Using MACE-MPA-0 in MACE, the Debye temperature is calculated for one candidate after another, in order to find which of 9 crystals of space group Pm reaches 631 K within 8 K.

Already known for all candidates is the mean atomic mass, listed in the table below.

```
candidate,mean atomic mass (u)
ZrPd3Si2Ge2,76.49
CoNiRu2Si4,54.01
HfTiNb4Mn2P4,69.31
TiMoCN,42.46
CoPd3Si4,61.32
AlGaSbP,62.36
Al2In2CdHgO8,51.76
Mg3Zn2CdO6,34.34
Zr2HfNiSi4,66.50
```

Among crystals of space group Pm, the Debye temperature has in earlier results mostly fallen as the mean atomic mass rises, and the search is guided accordingly.

The first crystal calculated is CoNiRu2Si4, with a result of 520 K. To raise the result, the search moves to a lower mean atomic mass: TiMoCN, with 42.46 u, gives 636 K. This lies within the tolerance, and the crystal is accordingly the one sought.